Tuning the band gap of Ta2O5 (Pmmn) by biaxial strain in the (010) plane

This experiment determines, with PBE in GPAW 26.7.0, the biaxial strain in the (010) plane at which Ta2O5 (Pmmn) has a band gap within 0.009 eV of 2.362 eV. The protocol allows calculations at 0, +0.75, +1.5 and +2.25 % and at no intermediate or further settings.

The first run is made at 0 % and gives 2.297 eV. Since the result at the extreme setting was already too low, the search continues on the one remaining side with +1.5 %, which gives 2.418 eV. On a linear estimate the target lies at about +0.81 %. Of the settings available, +0.75 % is nearest. It gives 2.361 eV. This is within the tolerance, and the search ends.